The volume per atom of Cd4Te2SeS (Pm) is to be brought to 28.8 Å³, within 0.1 Å³. The required biaxial strain in the (001) plane is found by runs with Stillinger-Weber, done in LAMMPS 22 Jul 2025. The runs are limited to -3, -1.5, 0, +1.5 and +3 %.

The starting point is 0 %. There, 29.9 Å³ is found. The present value is too high. The side to search is set by a known relation: stretching a crystal usually gives it more volume. Accordingly −3 % is used. It yields 28.8 Å³. The result is close enough to 28.8 Å³, and the search is complete.